**Searching sheets that contain tellurium for a target electron affinity**

Which of 12 sheets that contain tellurium has an electron affinity of 3.988 eV, within 0.050 eV? Candidates were calculated one after another with LDA in CP2K.

The band gap of each candidate, known from earlier calculations, is listed in the following table.

\begin{tabular}{lrr}
\hline
candidate & form & band gap (eV) \\
\hline
MnBiSbTe4 & single layer & 0.46 \\
GaGeTe & single layer & 1.06 \\
MoTe2 & turned 180°, Te over Te & 1.15 \\
MnBi2Te4 & single layer & 0.60 \\
SbAsTe2Se & single layer & 0.34 \\
Sn3Te2S4 & single layer & 0.72 \\
Bi4Te3S3 & 2 layers & 0.31 \\
Bi2Sb2Te5S & 2 layers & 0.40 \\
CrSnTe3 & single layer & 0.26 \\
ScBiTe2Se & single layer & 0.66 \\
Ga5InTe6 & 2 layers & 0.84 \\
Sc2SnTe4 & single layer & 0.42 \\
\hline
\end{tabular}

In earlier results for sheets that contain tellurium, those with a larger band gap were mostly found to have a smaller electron affinity, and the candidates were selected accordingly.

Starting with SbAsTe2Se, we obtain an electron affinity of 4.364 eV. With the value above the target, we turned to MnBi2Te4, whose band gap is larger at 0.60 eV, giving 4.190 eV. Assuming a linear relation between the last two points, the target corresponds to a band gap of roughly 0.90 eV. Among the candidates left, Ga5InTe6 is closest at 0.84 eV, and it yields 4.189 eV. Next, GaGeTe was chosen for its larger band gap of 1.06 eV, since the previous value was too high. It yields 4.081 eV. Being too high, the value calls for a larger band gap. For MoTe2, with 1.15 eV, the result is 3.956 eV. With this result within the tolerance, the crystal meets the target of 3.988 eV, and no further candidates were examined.